For CuPt (R-3m), the question is which biaxial strain in the (0001) plane yields a basal-plane Drude plasma energy of 7.40 eV within 0.03 eV. Calculations with PBEsol, carried out in the unnamed plane-wave code, provide the answer. Calculations are available only at the following settings: 0, +1, +2 and +3 %.

We begin at 0 %, where the calculation yields 7.84 eV. A value that is too high at the very end of the range leaves only one direction open. The search accordingly moves to +1 %, where the result is 7.67 eV. Fitting a straight line to the last two results gives an estimate of about +2.6 %. The nearest available choice is +3 %, where the calculation returns 7.33 eV. Because the target falls between the results at +1 % and +3 %, the next choice is +2 %, lying in between, which returns 7.49 eV. The search ends without a suitable setting. The target, 7.40 eV, falls between the results for +2 % and +3 %, two adjacent settings, and neither lies within the tolerance. The nearer result is that of +3 %, at 7.33 eV. Interpolating linearly between them suggests the target would be reached near +2.6 %.